Search for the biaxial strain in the (0001) plane that gives SiC (P-6m2) a target maximum zone-centre phonon frequency without LO shift

The question is at which biaxial strain in the (0001) plane the maximum zone-centre phonon frequency without LO shift of SiC (P-6m2) reaches 974.48 cm⁻¹, within 7.00 cm⁻¹. Calculations with r2SCAN+rVV10 in VASP answer it. No runs can be made at settings other than 0, +1.2, +2.4 and +3.6 %.

At +3.6 %, the first run gives 891.10 cm⁻¹. The first run used a setting at one end of the range. Its result was too low. Only settings on one side now remain. The next run uses +1.2 %. It gives 978.66 cm⁻¹. This lies within the tolerance. The search ends after two runs. By interpolation, the setting for exactly 974.48 cm⁻¹ is about +1.31 %.